Finding the thickness of a film with (10-10) faces that gives BaCa2F6 (P-3m1) a chosen electron affinity

The aim here is to find the thickness of a film with (10-10) faces that gives BaCa2F6 (P-3m1) an electron affinity of 1.982 eV within 0.040 eV. All calculations were done with PBEsol in GPAW 26.7.0. Only 3.5, 7, 10.5 and 14 Å can be used as settings.

At 14 Å, the first calculation yields 1.099 eV. The value from the first run, taken at an end of the range, was too low. The settings left to try all lie on the same side of it. Of these, 7 Å is next, with a result of 1.367 eV. The last step went in the right direction but not far enough, so I continued to 3.5 Å. It gives 1.966 eV. This is within the tolerance of the target, so I stopped the search here.

The following table gives the complete sequence of runs described above.

| thickness (Å) | electron affinity (eV) |
|---|---|
| 14 | 1.099 |
| 7 | 1.367 |
| 3.5 | 1.966 |